Search among crystals of space group P2_1/m for a crystal with the wanted band gap

We are looking for a crystal with a band gap of 0.5 eV, give or take 0.1 eV, among 9 crystals of space group P2_1/m. Each candidate is calculated in turn with LDA, using SIESTA. These runs used structures relaxed previously with rev-vdW-DF2. The mean atomic mass is available for all the candidates, as follows.

```json
[
  {"candidate": "MgSnO2", "mean atomic mass (u)": 44},
  {"candidate": "Fe2NiSe3", "mean atomic mass (u)": 68},
  {"candidate": "ZnSnO2", "mean atomic mass (u)": 54},
  {"candidate": "CrWO6", "mean atomic mass (u)": 41},
  {"candidate": "Ge2SeS", "mean atomic mass (u)": 64},
  {"candidate": "GeBiSbTe4", "mean atomic mass (u)": 131},
  {"candidate": "WMoO6", "mean atomic mass (u)": 47},
  {"candidate": "GeSnO2", "mean atomic mass (u)": 56},
  {"candidate": "CdSnO2", "mean atomic mass (u)": 66}
]
```

As a guide: in earlier results for crystals of space group P2_1/m, a higher mean atomic mass usually came with a smaller band gap.

The calculation for WMoO6, the first candidate, gives 0.9 eV.

Too high. Moving to a higher mean atomic mass, we try CdSnO2 (66 u), which gives 0.5 eV.

That is the one. Two runs in all.